At which biaxial strain in the (001) plane does the in-plane stress of Cu3Sn (Pmmn) come to 2.3 GPa? The tolerance is 0.2 GPa. To answer this, I ran LDA calculations in VASP 6.6.1. The set of possible settings is -1.5, -0.75, +0.75 and +1.5 %, and no others can be run.

At −0.75 %, the first run gives −1.2 GPa.

So far the result is too low. Since more stretching needs more tensile stress, the next setting should be +1.5 %. The run with +1.5 % gives 2.2 GPa.

The target of 2.3 GPa is met within the tolerance. The search took two runs.